To find out at which biaxial strain in the (100) plane the minimum direct gap of Na2BrF (Pmmn) equals 7.16 eV within 0.01 eV, a series of GLLB-SC runs was made in GPAW. Before these calculations, all structures had been relaxed with PBE. The available runs cover -2.4, -1.6, -0.8 and 0 %, and nothing in between or beyond.

The search begins at −0.8 %, with a result of 6.97 eV. The target is higher than that, but one point isn't enough to know which way to go. A run at 0 % gives 6.87 eV.

Drawing a straight line through the last two results puts the target near −2.32 %. The nearest setting we can use is −2.4 %, with a result of 7.16 eV. That is within the tolerance, so the search stops here.